**Determination of the biaxial strain in the (001) plane that sets the density of TiZn (CsCl type)**

Target: a density of 6.337 g/cm³ for TiZn (CsCl type), within 0.004 g/cm³. Variable: biaxial strain in the (001) plane. Method: WC in SIESTA 5.4.2. Only the settings -1.6, -0.8, 0, +0.8 and +1.6 % are accessible to the calculations.

The first run, at -0.8 %, gives 6.382 g/cm³. So far the result is too high. It is known that stretching a crystal usually lowers its density. The next setting is therefore 0 %, and it yields 6.366 g/cm³. The last two runs define a straight line that meets the target at about +1.45 %. At +1.6 %, the nearest setting available, the result is 6.313 g/cm³. A straight line through the two latest results gives about +0.88 %. The nearest setting that can be used is +0.8 %. It gives 6.339 g/cm³. That lies within the tolerance, so no further run is needed. Total: four runs.